Finding the share of Al replaced by B at which AlN (wurtzite) reaches a set lattice parameter c

Using PBE in the unnamed plane-wave code, runs at several settings of share of Al replaced by B are made until the lattice parameter c of AlN (wurtzite) lies within 0.04 Å of 4.56 Å. Only the following settings are available: 0, 12.5, 50, 75 and 100 %.

A first calculation at 12.5 % yields 4.90 Å. The result lies above the target. To find the direction, a second run is made at 75 %: 4.39 Å. Next comes 50 %, the available setting nearest to 54 %, where a straight line through the last two runs reaches the target. It gives 4.58 Å. The search therefore ends here, after three runs, with a result close enough to 4.56 Å.